Calculations with GLLB-SC in GPAW are made for one candidate at a time to find which of 9 crystals of four elements has a band gap of 4.7 eV to within 0.1 eV. All structures were first relaxed with r2SCAN and then used as input.

The mean atomic mass is already known for all candidates and is listed as follows.

```
candidate,mean atomic mass (u)
Sc4ZnCdO8 (F-43m),34.69
MgCd3Te2Se2 (P3m1),96.83
NaSn2BiO6 (P4mm),56.54
ZrSnPb2O6 (Amm2),72.03
MgZnTeSe (P3m1),74.06
Zn3CdHg2S6 (P1),75.17
Sr2CdSe2F2 (P-4m2),69.08
Ge2Sb2Te3S2 (Cm),92.86
MgZn2HgS4 (Pm),60.49
```

For crystals of four elements, earlier results link a higher mean atomic mass to a mostly smaller band gap. The next candidate is chosen on that basis.

Starting with Ge2Sb2Te3S2, the calculated band gap is 0.6 eV. The result is too low. Sc4ZnCdO8, with a lower mean atomic mass (34.69 u), follows and gives 5.6 eV. Too high. Moving to a higher mean atomic mass, MgZn2HgS4 (60.49 u) is calculated and yields 2.4 eV. The value falls short of the target. Next is NaSn2BiO6, which has a lower mean atomic mass (56.54 u). Result: 3.5 eV. Search closed without a match. From the results so far and the rule guiding the search, the wanted crystal should have a mean atomic mass between 34.69 u and 56.54 u, yet none of the untried candidates falls in that range. The closest result was that of Sc4ZnCdO8, at 5.6 eV.